### Screening crystals that contain germanium by effective electron mass

Which of 14 crystals that contain germanium has an effective electron mass of 0.247 mₑ, to within 0.020 mₑ? We calculate the effective electron mass one candidate at a time with optB88-vdW in CP2K 2026.2.

Earlier calculations give the minimum direct gap for every candidate, as listed here.

```
candidate,minimum direct gap (eV)
Si3GeO8 (P2/m),3.5
GeO2 (I4_1/amd),2.3
CdGe2Br6 (P-3m1),2.2
Sc2Ge2Te5 (P-3m1),0.9
Ba3GeS4 (Pm-3m),1.5
GeO2 (C2/c),3.4
SiGe3SnPbN8 (Pm),0.7
GeSn3Se3S5 (Pm),0.4
CsGeCl3 (cubic perovskite),1.1
Si2GeSnO8 (Imm2),2.2
ZnGeP2 (I-42d),1.0
Ge4PbTe2Se3 (R3m),0.8
TiPdGe (half-Heusler),1.4
Si3Ge3N8 (P-6),3.0
```

The choice is guided by a trend seen in earlier results for crystals that contain germanium: a larger minimum direct gap mostly means a larger effective electron mass.

1. First we calculate GeO2 (C2/c) and obtain 0.446 mₑ.
2. We need a lower value, so we choose GeO2 (I4_1/amd) with its smaller minimum direct gap of 2.3 eV. It gives 0.241 mₑ.

The search ends here, since this crystal is the one sought.